## Selecting one of the crystals that contain cadmium by its elastic constant C11

Among 10 crystals that contain cadmium, I searched for one whose elastic constant C11 equals 100.61 GPa to within 4.00 GPa, using MACE-MPA-0+D3(BJ) calculations in MACE 0.3.16, one candidate at a time.

From earlier calculations, I have the following values of formation energy for the candidates.

| candidate | structure | formation energy (eV/atom) |
|---|---|---|
| Cd3H4O5 | P-3m1 | -1.21 |
| MgZnCdTe3 | P3m1 | -0.50 |
| Zn2Cd2Te3Se | R3m | -0.38 |
| CdHgTeSe | P3m1 | -0.28 |
| InTl3CdAs4Se | R3m | -0.04 |
| Zn3CdO4 | P-43m | -1.45 |
| Zn3Cd2HgTe6 | P3m1 | -0.31 |
| MgAl4CdO8 | F-43m | -2.91 |
| Zn3CdO4 | R3m | -1.43 |
| CdPbO2 | P4mm | -1.06 |

I picked the next candidate using a trend seen in earlier results for crystals that contain cadmium, where those with a higher formation energy mostly have a lower elastic constant C11.

For the first candidate, InTl3CdAs4Se, the calculation gives 71.63 GPa. The value is below the target. Moving to a lower formation energy, I calculated MgZnCdTe3, whose formation energy is -0.50 eV/atom, and found 66.54 GPa. Contrary to expectation, MgZnCdTe3 ends up further from the target, a reminder that the formation energy is not all that counts. I continued from this point. Since the result falls short of the target, the next candidate has a lower formation energy. I took CdPbO2 (-1.06 eV/atom) and obtained 80.33 GPa. Because this is too low, I picked Zn3CdO4 (R3m) next, with a lower formation energy (-1.43 eV/atom). The calculation yields 170.14 GPa. From a linear estimate based on the last two results, the target corresponds to a formation energy near -1.14 eV/atom. The closest remaining candidate is Cd3H4O5, with -1.21 eV/atom. Its result is 99.56 GPa. With this result, the crystal meets the target value 100.61 GPa, and no further candidates were needed.